This section seeks, among 12 elemental crystals, a crystal whose elastic constant C12 equals 146 GPa to within 6 GPa, with each candidate calculated in turn using RPBE as implemented in GPAW.

The table below gives the volume per atom of the candidates, taken from earlier calculations.

```
candidate     volume per atom (Å³)
W (bcc)                       16.3
Ru (fcc)                      14.0
Ti (fcc)                      17.8
Ni (fcc)                      11.1
Ag (fcc)                      18.6
Ir (fcc)                      14.6
V (bcc)                       13.9
Si (diamond)                  20.9
Fe (bcc)                      11.8
Pt (fcc)                      15.9
Cu (fcc)                      12.5
Al (fcc)                      16.8
```

Previous results for elemental crystals suggest an opposing trend: where the volume per atom is larger, the elastic constant C12 is mostly lower, and the search draws on this.

The search begins with V, whose elastic constant C12 comes out as 133 GPa. The result is too low, so a candidate with a smaller volume per atom is needed, and Cu, at 12.5 Å³, gives 106 GPa. With Cu, the result moves away from the target rather than towards it, indicating that the volume per atom is not the whole story. The search continues with the remaining candidates. With the value too low, the next choice is Ni, which has a smaller volume per atom of 11.1 Å³ and gives 145 GPa. The search therefore ends with this crystal, which matches the target of 146 GPa after three runs.